### Solution: the share of B replaced by Al needed for a given in-plane Young's modulus of BN (single layer)

The task is to find the share of B replaced by Al at which BN (single layer) has an in-plane Young's modulus of 276.65 N/m, to within 8.00 N/m. The in-plane Young's modulus is calculated with PBE in SIESTA 5.4.2. Keep in mind that the crystal can be computed at 0, 33.3, 66.7 and 100 % only.

We start at 33.3 %. The result is 184.59 N/m. This is too low, and a single run does not show which way to go, so a second run is made at 0 %. It gives 277.31 N/m. That result is close enough to 276.65 N/m, and the search stops after two runs.